# Matching the minimum direct gap of W3MoTe8 (P-6m2) to a target through the biaxial strain in the (0001) plane

At which biaxial strain in the (0001) plane does the minimum direct gap of W3MoTe8 (P-6m2) reach 0.762 eV, within 0.020 eV? Calculations with rev-vdW-DF2 in VASP answer this. The possible settings are -3, -1.5, 0, +1.5 and +3 %, and no others.

The first run, at 0 %, gives 0.888 eV. This exceeds the target, but a single run cannot show the direction. At -1.5 %, the second run yields 1.016 eV. From a straight line through the last two runs, the estimate is +1.5 %. The run at +1.5 %, nearest to it, gives 0.774 eV. This lies close enough to the target of 0.762 eV, and the search is complete after three runs.